**Reaching a chosen density in BeAl (WC type) by adjusting the pressure**

For BeAl (WC type), the pressure giving a density of 2.334 g/cm³ within 0.009 g/cm³ is sought through PBE calculations in Quantum ESPRESSO. Runs are available at 0, 2, 4, 6 and 8 GPa and at no intermediate values.

The first run, at 2 GPa, gives 2.381 g/cm³.

At this stage the result is too high. It is known that pressure raises the density. The search therefore moves to 0 GPa, which yields 2.332 g/cm³. Since this matches the target of 2.334 g/cm³ within the tolerance, no further runs are needed.